Selecting from crystals of space group P3m1 that contain phosphorus a crystal of given minimum direct gap

This section follows a search among 10 crystals of space group P3m1 that contain phosphorus for a minimum direct gap of 0.771 eV, within 0.100 eV, in which the candidates are calculated one at a time with B3LYP in PySCF. The geometries on which these values rest were obtained earlier by relaxation with PBE. The candidates are listed below together with their mean atomic mass, which is known already.

| candidate | mean atomic mass (u) |
|---|---|
| AlB2SbP2 | 38.7 |
| Ga3AsP2 | 57.7 |
| AlB2AsP2 | 30.9 |
| In3AsP2 | 80.2 |
| AlGa2SbP2 | 58.4 |
| In2AsP | 83.9 |
| AlIn2As2P | 72.9 |
| AlGa2AsP2 | 50.5 |
| Al2AsP | 40.0 |
| Al3AsP2 | 36.3 |

Earlier results for crystals of space group P3m1 that contain phosphorus show that those with a higher mean atomic mass mostly have a smaller minimum direct gap. This guides the choice among the candidates.

1. For the first candidate, Al2AsP, the minimum direct gap is found to be 3.220 eV.
2. This is too high, so a crystal with a higher mean atomic mass comes next: In2AsP, whose mean atomic mass is 83.9 u. It gives 0.762 eV.

This meets the target 0.771 eV within the tolerance, and the search among the crystals concludes after two runs.